The question addressed here is which of 10 crystals of space group I4/mmm reaches a maximum zone-centre phonon frequency without LO shift of 645 cm⁻¹, with a tolerance of 20 cm⁻¹. It is answered by calculating the maximum zone-centre phonon frequency without LO shift with MACE-MPA-0 in MACE, candidate by candidate.

The following table lists the candidates together with their mean atomic mass, which is already known.

```
candidate,mean atomic mass (u)
Zr4GeO10,40
Ti3Mo2N5,41
SnPb6Se7,137
Pd2Pt,136
In3Te2S,105
Zr3HfN4,64
Al3Fe4,43
BaRu2Bi2,151
Sc2SeO2,40
Co2Pd3Si10,48
```

Earlier results for crystals of space group I4/mmm show that those with a higher mean atomic mass mostly have a lower maximum zone-centre phonon frequency without LO shift. This trend guides the choice of the next candidate.

The initial calculation, for In3Te2S, returns 168 cm⁻¹. Too low. The search turns to Zr4GeO10, whose mean atomic mass of 40 u is lower, and finds 650 cm⁻¹. This crystal therefore meets the target of 645 cm⁻¹ within the tolerance and is the one sought.